This search covers 11 crystals that contain iron and targets a longitudinal speed of sound of 4.280 km/s within 0.100 km/s. The longitudinal speed of sound is calculated for each candidate in turn, with PBEsol in VASP. The candidates and their known mean atomic mass are as follows.

\begin{tabular}{lrr}
\hline
candidate & structure & mean atomic mass (u) \\
\hline
FeNiPt2 & Pmmm & 126 \\
FeAuPt2 & P4/mmm & 161 \\
AlFe3Co2 & P4/mmm & 52 \\
Nb2Fe2SbAs & P-4m2 & 82 \\
CrAlFe2 & Heusler & 48 \\
Fe6CoPt & P4/mmm & 74 \\
Fe3SnC & Pm-3m & 60 \\
FeRu & P4/mmm & 78 \\
Ti4Fe3Re & Im-3m & 68 \\
NaFeAs & P4/nmm & 51 \\
TaFe2W & Heusler & 119 \\
\hline
\end{tabular}

In earlier results for crystals that contain iron, candidates with a higher mean atomic mass were mostly those with a lower longitudinal speed of sound. This informs which one we try next.

The first result, for Ti4Fe3Re, is 6.410 km/s.

The value is above the target. The next candidate should have a higher mean atomic mass. FeNiPt2 has 126 u, and it gives 4.871 km/s.

A straight line through the last two results puts the target at a mean atomic mass of about 148 u. The closest remaining candidate is FeAuPt2 (161 u), which gives 4.297 km/s.

This is the crystal we were after, which completes the search.